# Screening crystals of space group P3m1 by maximum zone-centre phonon frequency without LO shift

The question was which of 10 crystals of space group P3m1 has a maximum zone-centre phonon frequency without LO shift of 372.82 cm⁻¹, to within 8.00 cm⁻¹. I calculated the maximum zone-centre phonon frequency without LO shift for one candidate at a time with r2SCAN+D3(BJ) in GPAW 26.7.0.

For each candidate, the bulk modulus is known from earlier work, and I've listed it below.

```
candidate   bulk modulus (GPa)
AlGaInP3                    84
In4Se3S                     29
Zn4TeS3                     71
AlGaInSb3                   52
GaIn3Se4                    28
Mg3HgSe2S2                  56
ZnHg2Te2S                   47
Al3BAs2P2                   93
LaAlTe3                     26
GaIn3Te4                    23
```

I chose candidates with one trend in mind: in earlier results for crystals of space group P3m1, those with a higher bulk modulus tend to have a higher maximum zone-centre phonon frequency without LO shift.

For AlGaInP3, the first candidate, the maximum zone-centre phonon frequency without LO shift came out as 447.77 cm⁻¹. Since the result is above the target, I picked Mg3HgSe2S2, whose bulk modulus is lower, at 56 GPa. It came out at 375.17 cm⁻¹. So this is the crystal in question, and the search ended after two runs.